Question: what pressure gives Mg2Pb (antifluorite) a mean nearest-neighbour distance of 2.88 Å, within 0.01 Å? The runs below use r2SCAN as implemented in VASP 6.6.1. The settings I can compute are limited to 0, 2, 4 and 8 GPa.

I start at 0 GPa and obtain 2.95 Å.
The value so far is too high. Since pressure usually brings the atoms closer together, I moved to 2 GPa, which gives 2.91 Å.
A straight line through the last two runs reaches the target at about 3.5 GPa. The nearest available setting is 4 GPa, which gives 2.88 Å.
That is within the tolerance, so the search ends here.